The pressure required for a given lattice parameter c of BaCaHf2O6 (I-42m)

The aim is to establish the pressure for which the lattice parameter c of BaCaHf2O6 (I-42m) lies within 0.0020 Å of 8.2565 Å. To this end, runs at several settings were made with PBEsol in Quantum ESPRESSO. Calculations can be performed only at the following settings: 0, 1.5, 3 and 4.5 GPa.

Starting at 0 GPa, one obtains 8.3018 Å. The next run uses 1.5 GPa and gives 8.2856 Å. This setting was chosen because the value so far was too high, and pressure usually shortens the lattice parameters. Drawing a straight line through the two most recent results, one expects the target at roughly 4.2 GPa. At 4.5 GPa, the nearest setting to this, the value is 8.2552 Å. This result agrees with the target of 8.2565 Å within the tolerance, and the search ends after three runs.